Screening of films with (11-20) faces for a wanted ionisation energy

Calculations with LDA in CP2K are made for one candidate at a time, to find which of 11 films with (11-20) faces has an ionisation energy of 5.883 eV within 0.070 eV. The crystal structures had been relaxed beforehand with PBE.

The candidates are listed below together with their band gap, taken from earlier calculations.

\begin{tabular}{lrrr}
\hline
candidate & crystal structure & film & band gap (eV) \\
\hline
MgZnO2(11-20) & P3m1 & 4.9 Å & 2.03 \\
ZnCd2SeS2(11-20) & P3m1 & 8.3 Å & 1.53 \\
Al2GaInN4(11-20) & P3m1 & 6.5 Å & 1.39 \\
Si3Ge2Sn(11-20) & P3m1 & 4.1 Å, H-capped & 2.06 \\
Cd4HgS5(11-20) & R3m & 8.4 Å & 1.29 \\
Ge2Sn(11-20) & P-3m1 & 6.4 Å, H-capped & 0.92 \\
MgCdSe2(11-20) & P3m1 & 6.5 Å & 2.05 \\
ScAlO3(11-20) & R3c & 7.6 Å & 3.60 \\
YAlN2(11-20) & R3m & 3.4 Å & 1.33 \\
ZnCd2Hg2Te5(11-20) & R3m & 6.9 Å & 1.17 \\
CaAl2SiPb(11-20) & P3m1 & 4.3 Å & 0.76 \\
\hline
\end{tabular}

It is known from earlier results for films with (11-20) faces that the ionisation energy is mostly higher when the band gap is larger. The search is directed accordingly. For Ge2Sn(11-20), taken first, the ionisation energy is found to be 4.518 eV. This is too low, so a crystal with a larger band gap is taken next: MgZnO2(11-20), with 2.03 eV. It gives 5.973 eV. The result exceeds the target, and a candidate with a smaller band gap is therefore chosen, namely Al2GaInN4(11-20) (1.39 eV). It yields 5.896 eV. The crystal sought is thus found after three runs.